We have 9 crystals that contain bismuth and want the one whose minimum direct gap is 3.914 eV, give or take 0.100 eV. Each candidate is calculated separately with optB88-vdW in SIESTA. Before these calculations, the structures had been relaxed with a different method, PBEsol. The mean atomic mass of each candidate, known in advance, is listed here.

| candidate | structure | mean atomic mass (u) |
|---|---|---|
| Bi2SeO2 | I4/mmm | 106 |
| Cs2LiBiCl6 | Fm-3m | 69 |
| InBiS3 | P2_1/m | 84 |
| K2BiPCO7 | P2_1/m | 37 |
| Sn2Bi2O7 | Fd-3m | 70 |
| Ge2Bi2Te3Se2 | Cm | 123 |
| TlBiTeSe | R3m | 155 |
| LiBiTeSe | Pmn2_1 | 106 |
| AlBiO3 | R3c | 57 |

Looking at earlier results for crystals that contain bismuth, the ones with a higher mean atomic mass mostly show a smaller minimum direct gap, so the mean atomic mass serves as a guide in the choice.

For Ge2Bi2Te3Se2, the first one tried, the minimum direct gap is 0.297 eV.

We are below the target, so I chose K2BiPCO7, which has a lower mean atomic mass (37 u). The calculation gives 3.978 eV.

So this crystal is the one, found after two runs.